This experiment searches 12 point defects in crystals that contain oxygen for a change in volume per atom of 3.2 %, with a tolerance of 0.3 %. The change in volume per atom of each candidate is obtained separately with MACE-MPA-0+D3(BJ) in MACE 0.3.16.

Values of distance to the site's neighbours from earlier calculations are given for all candidates in the table below.

| candidate | crystal structure | defect | mean distance to neighbours (Å) |
|---|---|---|---|
| Ba2HfTiO6 | P4mm | As-doped, cell of 30 atoms | 2.52 |
| GaAgO2 | R-3m | Pb-doped, cell of 28 atoms | 2.30 |
| Al2GaInO6 | Cm | 25% Cd | 2.25 |
| Ba2ZnGe2O7 | P-42_1m | Sb-doped, cell of 24 atoms | 1.97 |
| Mg2Zn3O5 | R3m | 11.1% Ga | 1.89 |
| CaCdO2 | P4/mmm | Ga-doped, +3.6% biaxial strain in the (001) plane, cell of 32 atoms | 2.14 |
| Si2GeO6 | C2 | 2.78% N | 1.70 |
| La3FeO6 | R3 | P-doped, cell of 30 atoms | 2.88 |
| Al2O3 | R-3c | Cd-doped, cell of 40 atoms | 2.19 |
| Mn3Zn2O8 | P6_3mc | Al-doped, cell of 26 atoms | 1.82 |
| HgO | Pnma | Ga-doped, cell of 32 atoms | 1.87 |
| LuScSi2O7 | C2 | Cl-doped, cell of 33 atoms | 2.05 |

Within point defects in crystals that contain oxygen, the distance to the site's neighbours and the change in volume per atom have so far tended to rise together, those with a larger distance to the site's neighbours mostly having a larger change in volume per atom. This informs the selection.

The calculation of As-doped Ba2HfTiO6, as first candidate, yields 7.4 %. Since the value lies above the target, Cl-doped LuScSi2O7 is chosen for its smaller distance to the site's neighbours of 2.05 Å. Its result is 3.3 %. That identifies the crystal in question, and the search stops here.